Matching a target ionisation energy across films with (100) faces

We search 12 films with (100) faces for one with an ionisation energy of 4.475 eV, within 0.100 eV, and calculate each candidate in turn with PBE in VASP. Earlier calculations give the mean nearest-neighbour distance for every candidate, as the following table shows.

| candidate | crystal structure | film | mean nearest-neighbour distance (Å) |
|---|---|---|---|
| SrZrO3(100) | Pnma | 8.8 Å | 2.13 |
| SiGeO4(100) | P-42_1m | 6.5 Å | 1.78 |
| Zn4BeSe5(100) | I-4m2 | 4.0 Å | 2.33 |
| Na2TeO3(100) | Pma2 | 5.3 Å | 2.10 |
| Zn4CdSe5(100) | I-4m2 | 6.2 Å | 2.47 |
| SnPbSe2(100) | P4/nmm | 6.5 Å | 2.74 |
| ZrO2(100) | P4_2/mnm | 9.8 Å | 2.02 |
| CoSbO4(100) | I-4m2 | 3.9 Å | 1.91 |
| AlGa2InO6(100) | – | 12 Å, In at the surface | 1.88 |
| Ga2O3(100) | C2/m | 12.1 Å | 1.89 |
| Al2GaP3(100) | I-4m2 | 7.8 Å | 2.35 |
| GaIn2AsP2(100) | Imm2 | 8.3 Å | 2.46 |

We choose candidates using a trend from earlier results for films with (100) faces: where the mean nearest-neighbour distance is larger, the ionisation energy is mostly lower. For Zn4BeSe5(100), the first candidate, we get 5.760 eV. This is too high, so we move to a crystal with a larger mean nearest-neighbour distance: SnPbSe2(100), with 2.74 Å. It gives 4.505 eV. This is the crystal we look for, and no further candidates are needed.